**Locating a wanted ionisation energy among films that contain vanadium**

Among 11 films that contain vanadium, the search is for a crystal with an ionisation energy of 5.28 eV, within 0.10 eV, and the candidates are taken one by one and calculated with PBEsol using Quantum ESPRESSO.

Earlier calculations have already provided the band gap for every candidate, and these values are collected below.

| candidate | crystal structure | film | band gap (eV) |
|---|---|---|---|
| V2SeO4(010) | – | 12 Å, Se at the surface | 0.782 |
| LiVF4(110) | I4_1/a | 6.9 Å | 0.726 |
| Li2VAlO4(100) | Pmmn | 6.1 Å | 0.212 |
| VZn2BAs4(100) | I-4 | 5.3 Å | 0.270 |
| TaVO5(010) | P2_1/m | 5.6 Å | 2.085 |
| VBS4(100) | I-4 | 5.1 Å | 0.435 |
| NaVO3(001) | C2/c | 11.1 Å | 2.999 |
| NaLiV2O6(001) | C2/c | 8.0 Å | 3.081 |
| NbVO5(010) | Cm | 5.6 Å | 1.800 |
| VAlC2(11-20) | P6_3mc | 8.2 Å | 0.427 |
| VCrO4(110) | Cmcm | 9.2 Å | 0.179 |

For films that contain vanadium, earlier results indicate that a larger band gap mostly comes with a higher ionisation energy. This relation is used to direct the search.

1. The search opens with Li2VAlO4(100), for which the ionisation energy comes to 2.65 eV.
2. Since this is too low, a crystal with a larger band gap is taken next: TaVO5(010), with a band gap of 2.085 eV, which gives 6.93 eV.
3. The result lies above the target, so the next candidate should have a smaller band gap. This is LiVF4(110), whose band gap is 0.726 eV, and it yields 4.68 eV.
4. A linear estimate based on the last two results suggests a band gap of about 1.088 eV. Of the remaining crystals, V2SeO4(010) (0.782 eV) lies nearest to this, and its result is 6.12 eV.

Across the four runs carried out, no crystal met the requirement. The guiding rule and the values already obtained indicate that the desired band gap should lie between 0.726 eV and 0.782 eV, and because none of the untried candidates falls inside these bounds, the search was brought to an end. The nearest value was found for LiVF4(110), namely 4.68 eV.